The goal is a Debye temperature of 432 K, within 8 K, found among 11 crystals of space group R3c that contain oxygen. The Debye temperature of each candidate is calculated in turn with SevenNet-0 in SevenNet 0.13.0.

For guidance, here is the known mean atomic mass of each candidate.

```
candidate,mean atomic mass (u)
ZrCoO3,40
GaInO3,47
CrFeO3,31
YGaO3,41
MgTiO3,24
YCrO3,38
VIrO3,58
ZnSiO3,28
ZnSnO3,46
ZrZnO3,41
HfZnO3,58
```

Earlier results for crystals of space group R3c that contain oxygen show that those with a higher mean atomic mass mostly have a lower Debye temperature. We use this to choose the next candidate.

Candidate one is YGaO3, which gives 475 K. The last result sits above the target. Next comes ZnSnO3, with its higher mean atomic mass of 46 u, and it gives 462 K. Since the result is too high, we turn to VIrO3, which has a higher mean atomic mass (58 u). It gives 340 K. By a linear estimate, the target needs a mean atomic mass of about 49 u. Among the remaining crystals, GaInO3 is closest at 47 u. Its result is 439 K. This crystal meets the target, and we stop.